### Searching among crystals that contain germanium for a given band gap

We now seek, among 9 crystals that contain germanium, a crystal with a band gap of 0.80 eV, allowing 0.07 eV. The band gap is obtained with LAK in VASP for one candidate after another.

For each candidate, the mean nearest-neighbour distance is already known from previous calculations, and the table below gathers them.

| candidate | mean nearest-neighbour distance (Å) |
|---|---|
| NiGe2 (fluorite) | 2.4978 |
| Ge3N4 (P6_3/m) | 1.8455 |
| Si3Ge5Sn2 (I-4m2) | 2.5229 |
| Ti2GePbO6 (P4mm) | 1.9579 |
| Si4GeSn (P3m1) | 2.4324 |
| Si5Ge3 (P3m1) | 2.4040 |
| NiPd2PtGe2 (P-4m2) | 2.4801 |
| CoNiSiGe (Pmm2) | 2.3719 |
| Si5Ge7 (P3m1) | 2.4278 |

In earlier results for crystals that contain germanium, the crystals whose mean nearest-neighbour distance is larger mostly have a band gap that is smaller. This trend guides the choice.

Starting with NiPd2PtGe2, we find a band gap of 0.00 eV. The value falls short, so we pick Si5Ge3, whose mean nearest-neighbour distance is smaller at 2.4040 Å. It yields 0.79 eV. Its result lies within the tolerance of the target, so this is the crystal sought, found after two runs.